Using r2SCAN in GPAW, I look for the shear strain between [110] and [001] at which InN (zinc blende) reaches a mean nearest-neighbour distance of 2.154 Å, within 0.001 Å. The settings I can compute are limited to 0, +2.25, +4.5 and +6.75 %.

At +6.75 %, the result is 2.150 Å. My first run used the setting at one end of the range, and its result came out too low. That leaves only settings on one side, so I ran +2.25 % next, which gives 2.158 Å. A straight line through the last two runs reaches the target at about +4.5 %. The nearest available setting is +4.5 %, which gives 2.154 Å. That is within the tolerance, so the search ends here.